# Search among crystals that contain silicon for a chosen volume per atom

The aim is to find, among 13 crystals that contain silicon, a crystal whose volume per atom is 14.035 Å³ to within 0.300 Å³. The volume per atom was computed with PBEsol in VASP 6.6.1, one candidate at a time.

Before the search, the mean atomic mass of each candidate was already available. It is listed below.

| candidate | structure | mean atomic mass (u) |
|---|---|---|
| La2CdSiO6 | R-3 | 51.43 |
| SiGeSn2O8 | Imm2 | 38.84 |
| SiSn3Pb2 | P3m1 | 133.10 |
| CdCuSi | Fmmm | 68.01 |
| Ti2CoNi3Si6 | Amm2 | 41.60 |
| Ca2TiSiO6 | P4/mmm | 25.21 |
| W3Si5Ge | Cm | 84.95 |
| Be2SiSnP4 | I-4 | 36.09 |
| Si2SnCO8 | Imm2 | 26.24 |
| HfZn2SiO6 | P2_1/c | 43.33 |
| W3Si4Ge2 | Fmm2 | 89.90 |
| LuNi2Si2 | I4/mmm | 69.71 |
| Si4Ge3SnC8 | R3m | 34.06 |

In earlier results for crystals that contain silicon, the mean atomic mass and the volume per atom mostly rise together, so that a higher mean atomic mass goes with a larger volume per atom. We use this to pick candidates. We started with Si4Ge3SnC8, which gives 11.582 Å³. The value lies below the target. A crystal with a higher mean atomic mass is therefore next: HfZn2SiO6, whose mean atomic mass is 43.33 u. It gives 9.678 Å³. For HfZn2SiO6, the value moved away from the target instead of toward it. Clearly the mean atomic mass is not the only factor, but the search goes on. Since the result is too low, we moved to a higher mean atomic mass and calculated LuNi2Si2 (69.71 u), obtaining 14.112 Å³. The search is complete: this is the crystal being looked for.